Which of 14 crystals that contain zinc has a band gap of 0.99 eV, within 0.08 eV? I worked through them one at a time with PBEsol+D3 calculations in GPAW.

Here are the candidates with their known mean atomic mass:

<table>
<tr><th>candidate</th><th>mean atomic mass (u)</th></tr>
<tr><td>CsZnCl3 (cubic perovskite)</td><td>60.93</td></tr>
<tr><td>ZnAl2O4 (spinel)</td><td>26.19</td></tr>
<tr><td>ZnBePb2As4 (I-42m)</td><td>98.56</td></tr>
<tr><td>ZnIn2S4 (spinel)</td><td>60.47</td></tr>
<tr><td>ZnO (rock salt)</td><td>40.69</td></tr>
<tr><td>Zn2GeSnAs4 (I-4)</td><td>77.72</td></tr>
<tr><td>ZnTe (zinc blende)</td><td>96.49</td></tr>
<tr><td>ZnS (P6_3mc)</td><td>48.72</td></tr>
<tr><td>ZnSe (wurtzite)</td><td>72.18</td></tr>
<tr><td>Mg3ZnSe4 (P-43m)</td><td>56.77</td></tr>
<tr><td>Zn4Te2SeS (P-42m)</td><td>78.47</td></tr>
<tr><td>ZnAlGaSe4 (I-4)</td><td>68.28</td></tr>
<tr><td>ZnAlAsSe (R3m)</td><td>61.56</td></tr>
<tr><td>CdZnS2 (P3m1)</td><td>60.48</td></tr>
</table>

Among crystals that contain zinc, a higher mean atomic mass has mostly gone with a smaller band gap in earlier results. I relied on that when picking candidates.

For ZnAlAsSe, my first candidate, the band gap is 1.44 eV. This is too high, so a crystal with a higher mean atomic mass is next: ZnSe, with 72.18 u. It gives 1.42 eV. With the value too high, the next candidate is Zn4Te2SeS, with a higher mean atomic mass (78.47 u). It yields 0.99 eV. This crystal is the one I was searching for.